**Reaching a target mean nearest-neighbour distance in Mg4Cd3Se3S4 (R3m) by adjusting the biaxial strain in the (11-20) plane**

The question here is at which biaxial strain in the (11-20) plane the mean nearest-neighbour distance of Mg4Cd3Se3S4 (R3m) reaches 2.5104 Å, within 0.0030 Å. We answer it with PET-OMat-S calculations in UPET. The available settings are limited to -2.4, -1.2, 0, +1.2 and +2.4 %.

At −2.4 %, the first calculation yields 2.4971 Å. Our current value is too low, and stretching a crystal usually moves its atoms apart. The search therefore moves to 0 %, which gives 2.5238 Å. From a straight line through the previous two runs, the estimate is about −1.2 %. The next run is at −1.2 %, as near to it as we can get, giving 2.5097 Å. This is close enough to the target, and no further runs are needed.